Finding the biaxial strain in the (001) plane at which the density of AlGaO3 (Cm) is 4.653 g/cm³, within 0.010 g/cm³, took several PBE calculations in VASP 6.6.1, which I describe below. Runs are possible only at -1.6, -0.8, 0, +0.8 and +1.6 %, so that is the set of settings to choose from.

My starting point was +1.6 %, and the result there was 4.549 g/cm³.

Since the value was too low and stretching a crystal usually lowers its density, the sensible next step was +0.8 %. It gave 4.603 g/cm³.

A linear estimate from the last two runs gives roughly +0.06 %, and since 0 % is the nearest available setting, I ran that and obtained 4.658 g/cm³.

Since this lies within the tolerance, the search was complete after three runs.